Which pressure gives TaVWN3 (Amm2) a volume per atom of 9.714 Å³, within 0.009 Å³? Runs with PET-OMAD-S in UPET 0.3.1 are used to find it. Runs are available only at 0, 1.5, 3 and 6 GPa.

Starting at 0 GPa, the calculation gives 9.752 Å³. The last result was too high. The next setting was chosen on the side indicated by a known effect. That effect is that pressure lowers the volume per atom. With 1.5 GPa, the value is 9.708 Å³. This value lies close enough to the target of 9.714 Å³. The search is complete. Between the runs, interpolation gives about 1.30 GPa for exactly 9.714 Å³.